In search of the right share of Al replaced by Ga: the density of Al2O3 (R-3)

For Al2O3 (R-3), I searched for the share of Al replaced by Ga that sets its density to 4.307 g/cm³, within 0.100 g/cm³, using MACE-MPA-0 in MACE 0.3.16. Only the following settings could be computed: 0, 25, 50, 75 and 100 %.

I started at 0 % and got 3.684 g/cm³. Because I had started at an extreme setting and fallen short, there was only one direction left to go. I moved to 25 % and obtained 4.298 g/cm³. This falls within the tolerance, and I stopped there.